A formation energy of -0.72 eV/atom, within 0.04 eV/atom, is sought among 12 crystals that contain aluminium. For this purpose, the candidates are calculated individually with UPET at the PET-OMat-S level.

Earlier calculations provide the mean nearest-neighbour distance of every candidate, as summarised in the table below.

| candidate | mean nearest-neighbour distance (Å) |
|---|---|
| AlNi2Ru (Heusler) | 2.52 |
| Al3As2P (Imm2) | 2.42 |
| AlCo3 (Cu3Au type) | 2.53 |
| AlGa5Sb6 (R3) | 2.69 |
| ScAlInN3 (P4mm) | 2.15 |
| HfTa3Al2C2 (P3m1) | 2.36 |
| InAlN2 (Pna2_1) | 1.97 |
| Lu2Al8Co (P4/mmm) | 2.73 |
| ScAlGa2N4 (P-42m) | 1.96 |
| Al4Ni3Pt (Cmmm) | 2.53 |
| Al3Sn (I4/mmm) | 3.03 |
| Al2InB3As6 (Cm) | 2.21 |

For crystals that contain aluminium, a larger mean nearest-neighbour distance has been found in earlier results to go mostly with a higher formation energy, and the selection was guided accordingly. The calculation for Al3Sn, chosen as the first candidate, gives 0.13 eV/atom. Since the value is too high, the search moves to a smaller mean nearest-neighbour distance. For Al2InB3As6, with 2.21 Å, 0.08 eV/atom is obtained. This result is too high, so a crystal with a smaller mean nearest-neighbour distance is taken next: ScAlGa2N4, with a mean nearest-neighbour distance of 1.96 Å. It gives -0.96 eV/atom. The straight line through the latest two results reaches the target near a mean nearest-neighbour distance of 2.02 Å. InAlN2, whose mean nearest-neighbour distance of 1.97 Å is the closest of the remaining candidates, is calculated next and gives -0.70 eV/atom. This crystal is thus the one sought, and no further candidates were calculated. In total, four runs were made.